For CuW (R-3m), I determine with PBEsol calculations in GPAW 26.7.0 the biaxial strain in the (0001) plane at which the volume per atom comes to 13.49 Å³ within 0.02 Å³. Calculations were feasible at -2.25, -1.5, -0.75 and 0 % and at no other setting.

The initial run at −0.75 % gives a value of 13.79 Å³.

At this point my result was too high. It is known that stretching a crystal usually gives it more volume, so the next setting I chose was −1.5 %, and it yielded 13.63 Å³.

A straight line through the last two runs reaches the target at about −2.16 %. The nearest available setting is −2.25 %, which gives 13.48 Å³.

The result agrees with 13.49 Å³ within the tolerance, which concluded the search. In total I made three runs.